Locating the biaxial strain in the (0001) plane at which ZnSnO3 (R32) attains a prescribed density

For ZnSnO3 (R32), the aim is to find the biaxial strain in the (0001) plane at which the density comes to 7.101 g/cm³ within 0.020 g/cm³. Calculations with rigid-ion Morse, carried out in LAMMPS, settle the matter. Runs are possible at no settings other than -2, -1, 0, +1 and +2 %, so the question can be answered only to within the spacing of this set.

The first run, at +1 %, gives 6.826 g/cm³. It is known that stretching a crystal usually lowers its density. With the current value too low, this fixes the side on which the search must continue, and the run with -1 % returned 7.009 g/cm³. The last two runs, joined by a straight line, suggest that the target is reached at about -2.0 %. We therefore take -2 %, the nearest setting, and obtain 7.102 g/cm³. With this value inside the tolerance, the search comes to an end.

Taken together, the runs form the sequence set out in the following table.

| strain (%) | density (g/cm³) |
|---|---|
| 1 | 6.826 |
| -1 | 7.009 |
| -2 | 7.102 |